Calculations with EAM in LAMMPS determine the pressure at which the volume per atom of Ag (bcc) comes to 15.863 Å³, within 0.070 Å³. The choice of setting is restricted to 0, 2.5, 5, 7.5 and 10 GPa.

A first run at 0 GPa yields 17.192 Å³. With the value too high and given that pressure lowers the volume per atom, the next run uses 2.5 GPa. It gives 16.795 Å³. The last two runs, joined by a straight line, reach the target at about 8.4 GPa. The run at 7.5 GPa, the nearest setting, yields 16.126 Å³. By a straight line through the last two results, the target lies at about 9.5 GPa. Run at the nearest setting, 10 GPa: 15.844 Å³. This meets the target within the tolerance, and no further runs are needed.

The runs are given below in the sequence in which they were performed.

| pressure (GPa) | volume per atom (Å³) |
|---|---|
| 0 | 17.192 |
| 2.5 | 16.795 |
| 7.5 | 16.126 |
| 10 | 15.844 |